Which of the crystals of space group Pm-3n reaches the wanted density

This section follows a search through 8 crystals of space group Pm-3n for a density of 5.65 g/cm³, with a tolerance of 0.40 g/cm³, where each candidate was calculated in turn with optB86b-vdW in VASP. Each candidate's mean atomic mass, available before the search, appears in the table below.

| candidate | mean atomic mass (u) |
|---|---|
| OsMo3 | 119.5 |
| Ta | 180.9 |
| V | 50.9 |
| LiTa3 | 137.4 |
| V3Ge | 56.4 |
| V3Si | 45.2 |
| V3Sn | 67.9 |
| Ta3Au | 185.0 |

Among crystals of space group Pm-3n, a higher mean atomic mass has mostly gone along with a higher density in earlier results, which served as a guide in this search.

For V3Sn, the first candidate, the calculated density is 7.55 g/cm³.

Being too high, the result leads to V3Si, a candidate with a lower mean atomic mass of 45.2 u. Its calculation gives 5.88 g/cm³.

The value is close enough to 5.65 g/cm³ to identify this crystal as the one sought, after two runs.